Among 9 crystals of space group I4/mmm, we look for one whose density equals 4.0 g/cm³ within 0.2 g/cm³. The unnamed code calculates the density at the HSE06 level for one candidate at a time. The table below lists the known mean atomic mass of each candidate.

```
candidate,mean atomic mass (u)
V2Ga,57.20
GaNi4Sn2Sb,82.96
V2Al,42.96
La2MoO2,81.15
Ca4Bi2O,84.90
PtRh3,125.95
TaNb5Co4Cu2,84.03
Al3GaP2N2,30.08
V2In,72.23
```

Within crystals of space group I4/mmm, a higher mean atomic mass mostly means a higher density, as earlier results show. This trend steers the selection.

The first candidate is Ca4Bi2O, with a density of 5.3 g/cm³.

That is too high, so the next candidate has a lower mean atomic mass: V2In, at 72.23 u. It gives 7.6 g/cm³.

The value for V2In goes the wrong way despite its mean atomic mass. The rule of thumb has limits, and the search carries on. To bring the value down, we pick a crystal with a lower mean atomic mass, V2Al at 42.96 u. It gives 5.1 g/cm³.

The straight line through the two latest results hits the target near a mean atomic mass of 30.08 u. Al3GaP2N2, at 30.08 u, is the nearest remaining choice and returns 4.0 g/cm³.

That result matches the target within the tolerance, and this crystal is the one the search looks for.